The work function of NiSi (Pmmn) as a function of thickness of a film with (010) faces

At which thickness of a film with (010) faces does the work function of NiSi (Pmmn) come to 4.861 eV, within 0.010 eV? We answer this with calculations using PW91 in VASP 6.6.1. We took the crystal structures as relaxed beforehand with PBEsol. Only the settings 4.9, 6.5, 8.2 and 9.8 Å were available for the calculations.

The first run, at 4.9 Å, gives 4.665 eV. Because the starting setting was already at the edge of the range, a result that is too low leaves the search with only one direction to move in. Trying 8.2 Å next gives 4.902 eV. Since the results at 4.9 Å and 8.2 Å bracket the target, the next run is at 6.5 Å, in between. The result is 4.860 eV. That meets the target: at 6.5 Å the value is 4.860 eV, after three runs in total.